The band gap of Si2SnO6 (C2) as a function of biaxial strain in the (010) plane

The aim here is to find the biaxial strain in the (010) plane that gives Si2SnO6 (C2) a band gap of 3.146 eV, within 0.007 eV. I ran the calculations with LDA in VASP. The geometries were relaxed with PBE in a separate step before I ran these calculations. The settings are limited to -2.4, -1.2, 0, +1.2 and +2.4 %, so any run has to use one of them.

I began with a run at 0 % and got 3.098 eV. The value is too low, and one run alone does not show the direction. A second run at +1.2 % gave 3.055 eV. A straight line through the last two runs reaches the target at about −1.3 %. The nearest setting available is −1.2 %, and it gave 3.128 eV. That moved toward the target without reaching it. I continued to −2.4 % and got 3.147 eV. Since this lies within the tolerance, no further runs were needed. The search took four runs in total.